The question is which strain along [001] under uniaxial stress gives Ta2O5 (Cmmm) a density of 7.295 g/cm³, within 0.010 g/cm³. Runs at several settings with MACE-MPA-0 in MACE 0.3.16 answer it. For reference, the available settings are -1.5, 0, +1.5 and +3 %, and no others.

At 0 %, the first calculation yields 7.382 g/cm³.

A value that is too high calls for a change of setting, and stretching a crystal usually lowers its density. The next choice is +1.5 %, with a result of 7.293 g/cm³.

The value is now close enough to 7.295 g/cm³, and the search ends after two runs.

The exact target of 7.295 g/cm³ would lie at about +1.47 %, by interpolation between the runs.